Among 13 crystals of space group P-3m1, one with a bulk modulus of 170.5 GPa (tolerance 9.0 GPa) is sought. Each candidate is calculated in turn with PET-OMAD-S in UPET.

From earlier calculations, the candidates have the following mean nearest-neighbour distances.

```
candidate   mean nearest-neighbour distance (Å)
Sc3Au2Pt                                 2.8354
Ca2MgS3                                  2.7172
SiGe                                     2.3932
ZrMoN2                                   2.2002
ZrHfTiN3                                 2.1915
HfTi2C2N                                 2.1680
BaMg2P2                                  2.7491
Cu3Pt2                                   2.4635
HfTiTaN3                                 2.1679
Cd2SnS3                                  2.7376
HfMoCN                                   2.2238
Ti3Mo3C2O4                               2.1587
CuPtSb2                                  2.6724
```

Earlier results for crystals of space group P-3m1 show that those with a larger mean nearest-neighbour distance mostly have a lower bulk modulus. This guides the choice.

For HfTiTaN3, tried first, the bulk modulus comes out at 276.7 GPa. Too high, hence Cu3Pt2, with mean nearest-neighbour distance 2.4635 Å, which is larger. It gives 166.5 GPa. This is the crystal sought. The search took two runs.